Target: a mean nearest-neighbour distance of 2.8012 Å, within 0.0200 Å, from a pool of 13 crystals that contain arsenic. Each run covers one candidate, using HSE06 in the unnamed plane-wave code.

Known values of mean atomic mass for all candidates:

| candidate | structure | mean atomic mass (u) |
|---|---|---|
| NbMoAs4 | P2/m | 81.42 |
| ZnSnAsP | R3m | 72.50 |
| Al3BAs2P2 | Fmm2 | 37.94 |
| AlIn5As3P3 | P3m1 | 76.56 |
| Ta2V2Si4AsP3 | I4mm | 62.00 |
| Al5GaIn2Sb4As4 | P1 | 76.31 |
| Mg2SiGeAs4 | I-4 | 56.13 |
| BaMg2As2 | P-3m1 | 67.16 |
| W3As4 | I4/mmm | 121.60 |
| MgSiAs2 | I-42d | 50.56 |
| YScAsTe | Cm | 84.10 |
| AlIn5As3N3 | P3m1 | 72.32 |
| Lu2BiAs | P4/nmm | 158.46 |

For crystals that contain arsenic, earlier results mostly pair a higher mean atomic mass with a larger mean nearest-neighbour distance. Candidates are picked with this in mind.

1. Starting from ZnSnAsP, the calculated mean nearest-neighbour distance is 2.4708 Å.
2. Since the result falls short, the next pick has a higher mean atomic mass: W3As4 at 121.60 u, yielding 2.6090 Å.
3. Below target, so we choose a higher mean atomic mass. Lu2BiAs (158.46 u) gives 2.7908 Å.

The search is therefore over: this crystal meets 2.8012 Å.